The question is at which pressure the maximum zone-centre phonon frequency without LO shift of ZrInCu2 (Heusler) comes to 204.1 cm⁻¹ to within 1.0 cm⁻¹. It is answered by calculations with PET-OMAD-S in UPET. Calculations can be carried out at the following settings only: 0, 2, 4, 6 and 8 GPa.

An initial run at 0 GPa returns 190.7 cm⁻¹. Since the result at the extreme setting was already too low, the search continues on the one remaining side with 2 GPa, which gives 197.3 cm⁻¹. Estimate (straight line through the last two runs): about 4.1 GPa. Next run at 4 GPa, nearest available. Result: 203.6 cm⁻¹. The value is within the tolerance, which ends the search after three runs.

The table below records every run in the sequence in which it was made.

| pressure (GPa) | max. phonon at Γ, no LO shift (cm⁻¹) |
|---|---|
| 0 | 190.7 |
| 2 | 197.3 |
| 4 | 203.6 |